**Sn4PbS5 (I4/mmm): uniaxial stress as a function of strain along [110] under uniaxial stress**

Calculations with LDA, performed in SIESTA, were used to establish at which strain along [110] under uniaxial stress the uniaxial stress of Sn4PbS5 (I4/mmm) came to -1.5 GPa within a tolerance of 0.3 GPa. Only the settings -2, -1, +1 and +2 % were accessible to the calculations.

The search began at +1 %, where the result was 1.6 GPa. The current value was too high, and because more stretching needs more tensile stress, the search turned to the side this implied. At -1 % the result was -1.7 GPa. This met the target of -1.5 GPa within the tolerance, and no further runs were made. Exactly -1.5 GPa would be reached, by interpolation between the runs, at about -0.88 %.